Tuning the volume per atom of In2Ni3Au (P6/mmm) by biaxial strain in the (0001) plane

The task is to determine the biaxial strain in the (0001) plane that brings the volume per atom of In2Ni3Au (P6/mmm) to 16.47 Å³, allowing a deviation of 0.03 Å³. Each run is an r2SCAN calculation in VASP 6.6.1. Consider only -2.4, -1.6, -0.8 and 0 %, since runs at any other setting are not possible here.

The run at 0 % returns 16.65 Å³.

The value so far is too high. Since stretching a crystal usually gives it more volume, the next setting is -0.8 %. It gives 16.48 Å³. This meets the target: at -0.8 % the value is 16.48 Å³. The search took two runs.